Finding the biaxial strain in the (0001) plane at which GaIn3TeSe3 (P3m1) reaches a target in-plane stress

The aim is the biaxial strain in the (0001) plane at which GaIn3TeSe3 (P3m1) has an in-plane stress of -1.9 GPa, to within 0.2 GPa. Calculations use PBE+D3(BJ) in CP2K 2026.2. Runs are restricted to -2.4, -1.2, +1.2 and +2.4 %, and the search is confined to these settings.

Starting at +1.2 %, the result is 0.8 GPa.

It is known that more stretching needs more tensile stress. Because the current value is too high, the next run used -1.2 % and obtained -0.9 GPa.

By a straight line through the last two runs, the target lies at about -2.6 %. Taking the nearest setting, -2.4 %, the result is -1.9 GPa.

Since the result is within the tolerance, the search ends.